Matching a target formation energy within crystals of space group P4/mmm

The aim is to find which of 14 crystals of space group P4/mmm has a formation energy of −1.5057 eV/atom within 0.0900 eV/atom. Calculations with PBE in VASP treat the candidates one after the other. Earlier calculations provide the mean nearest-neighbour distance of each candidate, listed in the following table.

\begin{tabular}{lr}
\hline
candidate & mean nearest-neighbour distance (Å) \\
\hline
CuW & 2.6430 \\
Ti3GeO8 & 2.0903 \\
CoPdSi4 & 2.3595 \\
InPt6Bi & 2.8655 \\
ZrHfNbCN2 & 2.2396 \\
NaLiTa2O6 & 2.1470 \\
MnFe2Pt9 & 2.7539 \\
BaTi2SnS6 & 2.5793 \\
NbSn2SbO6 & 2.2152 \\
AlH2F & 1.7348 \\
ZrTaN2 & 2.2507 \\
GaCd2Ni3 & 2.6043 \\
SrZnSn2O6 & 2.1924 \\
InPt6P & 2.7696 \\
\hline
\end{tabular}

Among crystals of space group P4/mmm, earlier results indicate that the mean nearest-neighbour distance and the formation energy mostly rise together, with a larger mean nearest-neighbour distance pointing to a higher formation energy. This guides the search. For ZrHfNbCN2, the first candidate, the calculation gives −1.2956 eV/atom. The value exceeds the target. We therefore choose NaLiTa2O6, whose mean nearest-neighbour distance is smaller at 2.1470 Å, and obtain −2.6170 eV/atom. A linear estimate from the last two results places the target near a mean nearest-neighbour distance of 2.2249 Å. The nearest remaining candidate, NbSn2SbO6 with 2.2152 Å, yields −1.4576 eV/atom. The crystal thus meets the target of −1.5057 eV/atom, and no further candidate is needed.